### Searching crystals that contain lithium for a given minimum direct gap

Question: which of 15 crystals that contain lithium has a minimum direct gap of 3.07 eV, within 0.10 eV? We calculate the minimum direct gap with LDA in GPAW, one candidate at a time. The crystal structures were relaxed beforehand with r2SCAN, a different method from the one used here.

The mean atomic mass of every candidate is already known:

| candidate | mean atomic mass (u) |
|---|---|
| Li2SiO3 (Cmc2_1) | 15 |
| Li2TiWO6 (P4/mmm) | 34 |
| Li2CuSb (F-43m) | 50 |
| LiInS2 (I-42d) | 46 |
| LiMg2InS4 (I-42m) | 37 |
| LiHfTiBiO6 (F-43m) | 54 |
| LiBiO3 (R-3c) | 53 |
| NaLiH2S2 (Pm) | 16 |
| LiAlSe2 (I-42d) | 48 |
| Li2CdSnS4 (I-42m) | 47 |
| LiInO2 (R-3m) | 38 |
| Li2HfTeO6 (R3) | 42 |
| BaLi2O2 (I4_1/amd) | 37 |
| Li2TaNbO6 (Pmm2) | 38 |
| K5LiSe3 (P-62m) | 49 |

In earlier results for crystals that contain lithium, mean atomic mass and minimum direct gap mostly move in opposite directions: a higher mean atomic mass, a smaller minimum direct gap. That tells us where to look.

First candidate: LiInS2. Its minimum direct gap comes out at 2.01 eV. Below target. Next is LiMg2InS4, with a lower mean atomic mass of 37 u. Result: 2.48 eV. The result is below the target, so we move to a lower mean atomic mass. Li2TiWO6 has 34 u and gives 0.83 eV. Li2TiWO6 went the wrong way, against the rule of thumb. The mean atomic mass does not decide everything. We continue. Since that is too low, we pick a crystal with a lower mean atomic mass, namely Li2SiO3 at 15 u. It gives 5.59 eV. Above target. Next is NaLiH2S2, with a higher mean atomic mass of 16 u. Result: 3.06 eV. This crystal meets the condition, and the search ends here.